The aim was to find the biaxial strain in the (110) plane for which the longitudinal speed of sound of GaAlP2 (P-4m2) equals 6.68 km/s to within 0.01 km/s. To this end, PBEsol calculations were run with Quantum ESPRESSO. For this search, computations are limited to the settings 0, +1.2, +2.4 and +3.6 %.

The starting point was 0 %, for which 6.84 km/s was found. A value above the target was obtained in the first run, which used a setting at one end of the range. The search is therefore continued on the one remaining side, with +1.2 %. The result is 6.77 km/s.

According to a straight line through the last two runs, the target lies at about +2.7 %. The closest setting available, +2.4 %, gave 6.69 km/s. The tolerance is met, and the search is concluded with three runs in total.